The biaxial strain in the (0001) plane is sought at which the mean nearest-neighbour distance of Si7Ge (R3m) comes to 2.341 Å (tolerance 0.001 Å). Method: PBEsol in VASP 6.6.1. Only the settings -2.25, -1.5, -0.75 and 0 % are available for runs.

A first run at 0 % yields 2.356 Å.

So far the value is too high, and stretching a crystal usually moves its atoms apart. This points to -1.5 %, giving 2.341 Å.

This matches 2.341 Å within the tolerance. The search ends after two runs.